The strain along [001] under uniaxial stress is sought at which the static permittivity of TiO2 (P4_2/mnm) reaches 274.3, within 10.0. This is answered by calculations with r2SCAN in the unnamed code. No settings other than -2.4, -1.6, -0.8 and 0 % can be used for the runs.

The search is started at 0 %. The result is 476.0. Too high a value was returned by the first run. That run had been made at an extreme setting. For this reason the remaining candidates all lie on one side, and -0.8 % is taken next. The result is 344.0.

The step went the right way. It fell short, so -2.4 % is taken next. It gives 239.1. A straight line through the last two results points to about -1.86 %. The closest available setting, -1.6 %, gives 278.3. The run at -1.6 % gives 278.3. The target is met. The search took four runs.